The task is to find the strain along [001] under uniaxial stress at which TiSnPb2O6 (P4mm) has a minimum direct gap of 2.371 eV, to within 0.010 eV. The calculations use LDA in VASP. Only the following settings are available for runs: -3.6, -2.4, -1.2 and 0 %.

Starting at 0 %, we find 2.339 eV. An initial calculation at the limit of the range gave a value below the target. Only settings in one direction are therefore left, and -2.4 % follows with 2.449 eV.

Drawing a straight line through the last two results, we expect the target near -0.7 %. We run at -1.2 %, the closest setting available, and obtain 2.394 eV. No setting meets the target of 2.371 eV. Its value lies between the results for the neighbouring settings -1.2 % and 0 %, but both miss the tolerance. The nearer one is -1.2 %, which gives 2.394 eV. Interpolating linearly between them, the target would be reached at about -0.7 %.